The question addressed is which of 10 films with (001) faces that contain fluorine has an ionisation energy of 7.7 eV, within 0.1 eV. The ionisation energy is calculated one candidate at a time with LDA in SIESTA 5.4.2. The following table lists the mean nearest-neighbour distance of the candidates, taken from earlier calculations.

```
candidate       crystal structure                     film  mean nearest-neighbour distance (Å)
Na2Li3F5(001)                   –  10 Å, Na at the surface                                 1.97
MgF2(001)                  rutile                   13.8 Å                                 1.93
Li2TiF6(001)             P4_2/mnm                   17.8 Å                                 1.87
SrF2(001)                    Pnma                    7.4 Å                                 2.36
LiF(001)                        –  10 Å, Li at the surface                                 1.94
Mg2Zn3F10(001)                  –   8 Å, Mg at the surface                                 1.94
Zn3Cd2F10(001)                  –   8 Å, Cd at the surface                                 2.01
ZnF2(001)                  rutile                    4.7 Å                                 1.86
Zn3Hg2F10(001)                  –   8 Å, Hg at the surface                                 2.00
Li3Ag2F5(001)                   –  10 Å, Ag at the surface                                 2.01
```

The selection is guided by a trend seen in earlier results for films with (001) faces that contain fluorine: where the mean nearest-neighbour distance is larger, the ionisation energy is mostly lower.

A first calculation was made for Na2Li3F5(001), giving 6.4 eV.

To bring the result up, a candidate with a smaller mean nearest-neighbour distance is needed. The next calculation is for Li2TiF6(001), with a mean nearest-neighbour distance of 1.87 Å, and gives 8.3 eV.

A linear estimate from the last two results places the target near a mean nearest-neighbour distance of 1.90 Å. The closest remaining candidate is MgF2(001), at 1.93 Å, for which 7.7 eV was obtained.

The result matches the target, 7.7 eV, and this crystal is accepted. The search is completed after three runs.